### A search over the biaxial strain in the (001) plane for a target volume per atom of Fe5Co3 (Im-3m)

At which biaxial strain in the (001) plane does Fe5Co3 (Im-3m) attain a volume per atom of 11.09 Å³ within 0.01 Å³? I address this question with PBEsol in VASP. Calculations were feasible at -0.8, 0, +0.8 and +1.6 % and at no other setting.

My first run, at +1.6 %, gives 11.17 Å³.

At this point my result was too high. It is known that stretching a crystal usually gives it more volume, so the next setting I chose was +0.8 %, and it yielded 11.08 Å³. This is close enough to 11.09 Å³ to meet the tolerance, and I stopped there.